At which biaxial strain in the (111) plane does the in-plane stress of Sr7CaTi8O24 (Pm-3m) reach −1.803 GPa, within 0.300 GPa? This is determined here through PET-OMat-S calculations in UPET. The admissible settings are limited to -1, -0.5, +0.5 and +1 %.

Starting at −1 %, the value obtained is −3.541 GPa. At this stage the result is too low. It is known that more stretching needs more tensile stress. The search therefore moves to +0.5 %, where the value is 1.655 GPa. A straight line through the last two runs reaches the target at about −0.50 %. The nearest available setting, −0.5 %, gives −1.740 GPa. The value is sufficiently close to the target of −1.803 GPa, and the search is complete after three runs.